## Locating a required density among crystals of space group P-6m2 that contain nitrogen

Among 16 crystals of space group P-6m2 that contain nitrogen, a crystal with a density of 12.6 g/cm³, within 0.3 g/cm³, is sought. Candidates are calculated one after another with PBEsol, using VASP.

Values of mean atomic mass, already available for each candidate, are as follows.

| candidate | mean atomic mass (u) |
|---|---|
| TaNbN2 | 75.5 |
| NaNbNCl | 41.3 |
| Sc2CuGeN4 | 35.3 |
| RuWCN | 77.7 |
| Nb4CrC2N3 | 49.0 |
| Nb2Mo3N5 | 54.4 |
| Ta2NbCN2 | 82.5 |
| ScCu2IN2 | 54.5 |
| CrMo2SiN4 | 41.0 |
| TiTa4N5 | 84.2 |
| ZrNb4C2N3 | 52.9 |
| TaVCN | 64.5 |
| Zr5MoN6 | 53.0 |
| Al5GaN6 | 24.1 |
| Ti2IN | 59.2 |
| W2MoN3 | 84.3 |

For crystals of space group P-6m2 that contain nitrogen, the density is mostly higher where the mean atomic mass is higher, according to earlier results. This relation informs the selection. Beginning with CrMo2SiN4, the calculation yields a density of 7.7 g/cm³. Because the result lies below the target, the choice falls on a crystal with a higher mean atomic mass, namely TaVCN (64.5 u). The calculated value is 9.4 g/cm³. This is below the target, so a crystal with a higher mean atomic mass is taken next. The choice is Ta2NbCN2, whose mean atomic mass is 82.5 u, and it gives 12.6 g/cm³. The crystal thus meets the target of 12.6 g/cm³, and the search concludes.